The task was to find which of 14 crystals that contain lead has a mean nearest-neighbour distance of 1.92 Å, within 0.05 Å. The mean nearest-neighbour distance was calculated for one candidate at a time with MACE-MPA-0 in MACE 0.3.16. The candidates and their known mean atomic mass were as follows.

| candidate | structure | mean atomic mass (u) |
|---|---|---|
| MnCo3Si3Pb | R3 | 65 |
| HfRu2Pb3O9 | Cmmm | 76 |
| ScPb2AsO6 | Fm-3m | 63 |
| Pb4As | I4/mmm | 181 |
| Re3Pb | P4mm | 191 |
| PbTiO3 | Amm2 | 61 |
| WPbO5 | Pm | 67 |
| Na2TiPbO4 | I-4m2 | 46 |
| GeSnPb2 | P-4m2 | 151 |
| NiAuPb4 | I422 | 181 |
| SiGePbO6 | P2 | 45 |
| SnPb4TeSe4 | R3m | 139 |
| CrMoPb2O8 | I-4m2 | 58 |
| ZrTiPb2O6 | Pmm2 | 65 |

Previous results for crystals that contain lead had shown that a higher mean atomic mass was mostly accompanied by a larger mean nearest-neighbour distance, and the next pick was based on this.

A first calculation for SnPb4TeSe4 returned 3.09 Å. To bring the value down, a lower mean atomic mass was needed. SiGePbO6, at 45 u, was calculated and returned 1.72 Å. A linear estimate from the last two results placed the target near a mean atomic mass of 59 u. The closest remaining candidate, CrMoPb2O8 at 58 u, returned 1.89 Å. The requirement was met, and no further crystals were examined.